**Films that contain gallium: search for a prescribed ionisation energy**

From a set of 10 films that contain gallium, a crystal with an ionisation energy of 5.626 eV is sought, with a tolerance of 0.040 eV. The ionisation energy is computed for one candidate at a time using PBE+D4 in VASP. The atomic positions and cell parameters were fixed at the result of a preceding relaxation with PBEsol.

The table below lists the previously calculated band gap for each of the candidates.

<table>
<tr><th>candidate</th><th>crystal structure</th><th>film</th><th>band gap (eV)</th></tr>
<tr><td>GaP(110)</td><td>–</td><td>10 Å, P at the surface</td><td>0.942</td></tr>
<tr><td>Al2GaP2N(11-20)</td><td>P3m1</td><td>7.3 Å</td><td>1.430</td></tr>
<tr><td>GaIn2SbAs2(11-20)</td><td>P3m1</td><td>6.5 Å</td><td>0.346</td></tr>
<tr><td>Ga2O3(0001)</td><td>R-3c</td><td>9.0 Å</td><td>2.920</td></tr>
<tr><td>Ga2PN(100)</td><td>Pmn2_1</td><td>3.5 Å</td><td>2.615</td></tr>
<tr><td>Ga5In2N7(110)</td><td>–</td><td>11 Å, In at the surface</td><td>0.233</td></tr>
<tr><td>Ga2Se3(0001)</td><td>P6_122</td><td>16.0 Å</td><td>0.979</td></tr>
<tr><td>GaAlAs2(11-20)</td><td>P3m1</td><td>8.0 Å</td><td>1.432</td></tr>
<tr><td>Al2Ga5N7(110)</td><td>–</td><td>11 Å, Al at the surface</td><td>1.661</td></tr>
<tr><td>GaInAsP(11-20)</td><td>P3m1</td><td>6.1 Å</td><td>0.796</td></tr>
</table>

Earlier results for films that contain gallium show that those with a larger band gap mostly have a higher ionisation energy. This relation is used to guide the choice of candidates. For GaAlAs2(11-20), the first crystal considered, the calculation gives 5.339 eV. The value lies below the target. The search therefore moves to Al2Ga5N7(110), whose band gap of 1.661 eV is larger, and obtains 5.423 eV. Being below the target, this result points to a crystal with a larger band gap. Ga2PN(100), whose band gap is 2.615 eV, gives 5.609 eV. The value agrees with the target of 5.626 eV within the tolerance, so this crystal is the one being looked for.